The search is among 9 crystals that contain vanadium. The target is a formation energy of -0.374 eV/atom, within 0.040 eV/atom. Calculations are made singly, with PBEsol in the unnamed code. For each candidate, mean nearest-neighbour distance has already been calculated. The results are given in the table.

| candidate | structure | mean nearest-neighbour distance (Å) |
|---|---|---|
| VMo2N3 | Cmc2_1 | 2.0890 |
| TiNb2VO8 | Cmm2 | 1.9703 |
| TaVS5 | Cmmm | 2.2326 |
| VIr3 | P6_3/mmc | 2.6559 |
| Nb2V2Si4As3P | I4mm | 2.5284 |
| TiV2MoN4 | P3m1 | 2.0742 |
| TaV2N3 | P-6m2 | 2.0903 |
| Hf2V4C5 | R-3m | 2.0411 |
| V2Ru3Ge2 | R3m | 2.4733 |

Among crystals that contain vanadium, a larger mean nearest-neighbour distance has mostly been found together with a higher formation energy. The choice of candidates is guided by this.

The first choice is VMo2N3, with a result of -0.823 eV/atom.

The value is too low. The next candidate, TaVS5, has a larger mean nearest-neighbour distance (2.2326 Å). For it, -0.413 eV/atom is obtained.

This crystal is accordingly the one looked for, and no further crystals are examined.